The question considered is which biaxial strain in the (110) plane brings the minimum direct gap of SiGeSn2O8 (I-4) to 1.467 eV, with a tolerance of 0.010 eV. It is answered by PBEsol calculations in VASP 6.6.1. The search is restricted to the computed settings, namely -0.8, 0, +0.8 and +1.6 %.

Starting at 0 %, the value obtained is 1.612 eV. As the result exceeds the target and its dependence is not yet known, a further run is made at -0.8 %. It gives 1.671 eV. A linear estimate from the last two results places the target near +1.97 %. The closest setting, +1.6 %, gives 1.465 eV. With this result the target of 1.467 eV is met within the tolerance, and the search ends.